Among 11 crystals that contain nitrogen, the aim was a band gap of 0.735 eV to within 0.040 eV. Each candidate was calculated in turn with PBE in CP2K. The structures had been relaxed beforehand with PBEsol. For guidance, the mean atomic mass was already available for every candidate, as listed.

| candidate | structure | mean atomic mass (u) |
|---|---|---|
| Sc4InN5 | R-3m | 36 |
| Nb3Al3N8 | Pm | 34 |
| YSc2N3 | P-3m1 | 37 |
| Nb2CN | Cmmm | 53 |
| Sc5In2N7 | C2/m | 39 |
| YAlIn2N4 | Pm | 50 |
| GaIn2N3 | Pm | 57 |
| YSc2InN4 | I-4m2 | 44 |
| SiGe5N8 | R-3m | 36 |
| Nb2VN3 | P-3m1 | 46 |
| Ga2In3AsN4 | Imm2 | 61 |

In earlier results for crystals that contain nitrogen, the band gap was mostly smaller when the mean atomic mass was higher. The candidates were chosen with this in mind.

1. The search began with SiGe5N8, at 2.198 eV.
2. This was too high, so the next candidate had a higher mean atomic mass: GaIn2N3, at 57 u. It gave 0.000 eV.
3. A linear estimate from the last two results gave a mean atomic mass of about 50 u. The closest remaining candidate was YAlIn2N4 (50 u), which gave 0.774 eV.

With this result the crystal was identified, and the search was complete.